For Sb2Te2Se (R-3m), where does the mean nearest-neighbour distance hit 3.0247 Å, to within 0.0010 Å, as we vary the biaxial strain in the (0001) plane? We find out with PBE+D3(BJ) in SIESTA 5.4.2. Keep in mind, though, that runs are possible at 0, +1, +2 and +3 % and nowhere in between.

The first run is at 0 %, and it comes out at 3.0073 Å. What we have so far is too low. Physics helps here: stretching a crystal usually moves its atoms apart. Following that, the next setting is +2 %, and it gives 3.0247 Å. That does it: at +2 % we get 3.0247 Å, which meets the target of 3.0247 Å, after two runs.